**Finding the pressure at which Sr2H2BrCl (P4mm) reaches a target birefringence**

Sought: the pressure that brings the birefringence of Sr2H2BrCl (P4mm) to 0.0163, within 0.0007. Each run uses PBEsol in Quantum ESPRESSO. The choice is limited to 0, 4, 8, 12 and 16 GPa, since calculations are possible at these settings and at no others.

The search begins at 0 GPa, with a result of 0.0025. The first run used the setting at one end of the range, and its result was too low. Only settings on one side remain, so the next run used 4 GPa, which gave 0.0099. The last two runs, joined by a straight line, point to about 7.5 GPa. At 8 GPa, the nearest available setting, the result is 0.0121. A linear estimate puts the target at roughly 15.6 GPa, so the next run is at 16 GPa, the closest setting. It gives 0.0165. Since the result is within the tolerance, the search ends.